Target: a mean nearest-neighbour distance of 2.2402 Å for HfN (NiAs type), with a tolerance of 0.0030 Å. The setting to vary is the thickness of a film with (10-10) faces, and the calculations use PBE in Quantum ESPRESSO 7.5. We can only run the calculations at 5.5, 8.2, 10.9 and 13.6 Å.

The search opens with a run at 10.9 Å, which gives 2.2312 Å. This falls short of the target. A second run at 8.2 Å shows how the value responds, giving 2.2198 Å. This moved away from the target. We switch to the other side and run at 13.6 Å, which gives 2.2407 Å. That is within the tolerance, and the search ends after three runs.